**Finding a given band gap within crystals of space group Pm**

This search looks for a band gap of 0.277 eV, within 0.020 eV, among 11 crystals of space group Pm, calculating one candidate at a time with LDA in Elk 10.4.9. The crystal structures were relaxed beforehand with rev-vdW-DF2. The candidates and their known mean atomic masses:

```
candidate     mean atomic mass (u)
Ge2Sn2TeSe2S                    88
Ge2Sn2TeSe3                     93
Ge2Sn2Te2SeS                    94
SnPbSeS                        109
Ge4TeSe2S                       76
GeSnSeS                         76
Ge4Se3S                         70
Sn4TeSe2S                       99
Ge3SnSe2S2                      70
Ge3SnTeSe2S                     82
Ge3SnTe2Se2                     94
```

Among crystals of space group Pm, earlier results link a higher mean atomic mass to a smaller band gap in most cases. The search uses this.

Candidate one is Ge2Sn2TeSe2S, at 0.320 eV.

Too high, so the search moves to a higher mean atomic mass and takes Ge2Sn2TeSe3 (93 u), which yields 0.274 eV.

Ge2Sn2TeSe3 meets the target with 0.274 eV, after two runs.